## Finding a crystal of the required elastic constant C11 among crystals of space group I4/mmm that contain nickel

The question is which of 13 crystals of space group I4/mmm that contain nickel has an elastic constant C11 of 118.55 GPa, to within 6.00 GPa. The elastic constant C11 is calculated for one candidate at a time with PET-OMat-S in UPET.

The table below gives the volume per atom of every candidate, taken from earlier calculations.

```
candidate   volume per atom (Å³)
VNi2                      11.576
InNi2Cu                   13.290
Ti2NiSi6                  15.293
Ni2Pd                     12.393
TaNiGe2                   15.075
CoNi3                     10.774
Fe2NiO3                   10.229
Co2Ni3Si10                13.030
Ni8W                      11.245
MnNi2Cu2                  11.639
MnNi2                     11.667
LuGa2Ni2                  15.852
YAl8Ni4                   14.413
```

Earlier results for crystals of space group I4/mmm that contain nickel show that those with a larger volume per atom mostly have a lower elastic constant C11, which guides the choice here. A first run on Fe2NiO3 returns an elastic constant C11 of 210.71 GPa. Too high. Moving to a larger volume per atom, we try Co2Ni3Si10 (13.030 Å³), which gives 223.02 GPa. Against expectation, Co2Ni3Si10 lands further from the target. Volume per atom is evidently not the only factor, and the search continues. Since that is too high, LuGa2Ni2 is run next for its larger volume per atom (15.852 Å³). It gives 118.69 GPa. This crystal is the one sought, and the search ends.